To find the biaxial strain in the (001) plane at which ScTaIn2As2 (F222) has a volume per atom of 19.99 Å³ (within 0.03 Å³), I ran SevenNet-l3i5 calculations in SevenNet. We can run the calculations at 0, +0.75, +1.5 and +2.25 % and at no other setting.

At +2.25 %, the first calculation gives 20.18 Å³.

So far the value is too high. The next setting follows from the fact that stretching a crystal usually gives it more volume, which points to +0.75 %. Its result is 19.82 Å³.

Drawing a straight line through the last two results gives roughly +1.46 %. The next run is at +1.5 %, the nearest available setting, and gives 20.00 Å³.

That is within the tolerance, so the search stops here.

All runs mentioned so far are collected below in the order they were run.

| strain (%) | volume per atom (Å³) |
|---|---|
| 2.25 | 20.18 |
| 0.75 | 19.82 |
| 1.5 | 20.00 |